Question: what biaxial strain in the (11-20) plane gives MoS2 (P6_3/mmc) a minimum direct gap of 1.837 eV, within 0.005 eV? The runs below use r2SCAN as implemented in GPAW. The crystal structures were relaxed beforehand with PBE+D3(BJ). The settings I can compute are limited to -1, 0, +1 and +2 %.

I start at 0 % and obtain 1.806 eV. That is too low, and one run does not show which way to go, so I try +1 %. It gives 1.774 eV. A linear estimate from the two latest runs gives about -1.0 %. The closest setting I can use is -1 %. It gives 1.836 eV. This meets the target within the tolerance, which ends the search after three runs.